At which pressure does the lattice parameter a of SrAl2Si2 (P-3m1) come to 4.104 Å, within 0.005 Å? This is determined with LAK in VASP. No settings other than 0, 1.5, 3 and 6 GPa were considered in the runs.

Starting at 1.5 GPa, a value of 4.173 Å is obtained.
The result is too high, and pressure usually shortens the lattice parameters. The next setting is therefore 3 GPa, for which 4.148 Å is obtained.
A straight line through the last two runs reaches the target at about 5.6 GPa. The nearest available setting, 6 GPa, gives 4.103 Å.
The target is thus met within the tolerance after three runs.